The task is to find, among 14 crystals that contain aluminium, one whose effective electron mass equals 0.42 mₑ within 0.05 mₑ. Calculations with PBEsol in VASP 6.6.1 are done one candidate at a time.

The table below gives the band gap of each candidate, taken from earlier calculations.

| candidate | band gap (eV) |
|---|---|
| Sc3Al2InN6 (C2) | 1.236 |
| Zr2NbAlO8 (I-4) | 2.959 |
| Al2Hg3S6 (R3) | 1.090 |
| ZrAl2PbO6 (R32) | 2.104 |
| Al6GaInN8 (C2/m) | 2.366 |
| VAlO4 (P6_3mc) | 3.372 |
| SrAl2SnO6 (R32) | 0.708 |
| Al2CO (R-3m) | 0.605 |
| Al7InSb4As2P2 (Cm) | 0.646 |
| InAlSb2 (R3m) | 0.401 |
| Ba3Al3Si2GeH3 (R3) | 0.647 |
| Y2AlGa2N5 (Cm) | 1.791 |
| YAl2Ga4InN8 (Cm) | 1.637 |
| AlHgNO (Pmma) | 1.933 |

Earlier results for crystals that contain aluminium show a pattern. Those with a larger band gap mostly have a larger effective electron mass. This guides the choice of candidates. The search starts with AlHgNO, which gives 0.59 mₑ. Too high. We move to a smaller band gap and select Y2AlGa2N5, with 1.791 eV. There the value is 0.80 mₑ. The result for Y2AlGa2N5 moved away from the target, against the rule of thumb. The band gap is not all that counts. The search continues. Since the result lies above the target, the next candidate should have a smaller band gap. The choice is Sc3Al2InN6 (1.236 eV), giving 0.45 mₑ. This crystal meets the requirement, and the search ends.